I search for the pressure at which the density of Cu2WSe2S2 (Fmm2) comes to 6.18 g/cm³, accepting a deviation of 0.04 g/cm³. Each run is a PBE+D3(BJ) calculation in VASP. I can only carry out calculations at 0, 2, 4 and 6 GPa and at no other setting.

At 0 GPa I obtain 5.85 g/cm³. With the value too low, I use the fact that pressure raises the density and pick 2 GPa next. This gives 6.20 g/cm³. I am now within the tolerance of the target and stop after two runs. If I interpolate between the runs, the value 6.18 g/cm³ falls at about 1.89 GPa.